Search over biaxial strain in the (100) plane for a set shear modulus in AlB3N4 (P-4m2)

The aim is to find the biaxial strain in the (100) plane at which the shear modulus of AlB3N4 (P-4m2) reaches 254.06 GPa, to within 0.50 GPa. Calculations with PBEsol in Quantum ESPRESSO 7.5 are used for this. The available settings are limited to -2.25, -1.5, -0.75 and 0 %.

The first run, at 0 %, gives 249.79 GPa. An extreme setting was tried first and gave too low a value. The remaining options all lie on one side, so -1.5 % comes next: 255.68 GPa. From the last two runs, a linear estimate places the target at roughly -1.09 %. The run at -0.75 %, the nearest setting, yields 252.97 GPa. The target of 254.06 GPa sits between the results for -1.5 % and -0.75 %, two neighbouring settings, and neither is close enough. -0.75 % gives the nearer value, 252.97 GPa. A linear fit between the two suggests about -1.05 %.